Tuning the density of states near the Fermi level of CrP (Pnma) by biaxial strain in the (100) plane

For CrP (Pnma), we look for the biaxial strain in the (100) plane that gives a density of states near the Fermi level of 0.803 states/eV per atom within 0.002 states/eV per atom, using AM05 calculations in VASP 6.6.1. The crystal structures stem from an earlier relaxation with PBE. We restrict the calculations to the settings -4.5, -3, -1.5 and 0 %, since the setup admits no others.

The first run, at 0 %, gives 0.887 states/eV per atom. With the first setting at the edge of the range and its value too high, the search has only one direction to go. It proceeds to -1.5 %, which gives 0.841 states/eV per atom.

The last two runs define a line that meets the target at roughly -2.7 %. We take the nearest setting, -3 %, and get 0.807 states/eV per atom. The value moves toward the target but falls short, so we go further, to -4.5 %, and obtain 0.798 states/eV per atom. The search ends without a match. Settings -4.5 % and -3 % sit next to each other and their results enclose 0.803 states/eV per atom, yet both miss the tolerance. The nearer one is -3 % at 0.807 states/eV per atom. Interpolating linearly between them gives roughly -3.7 %.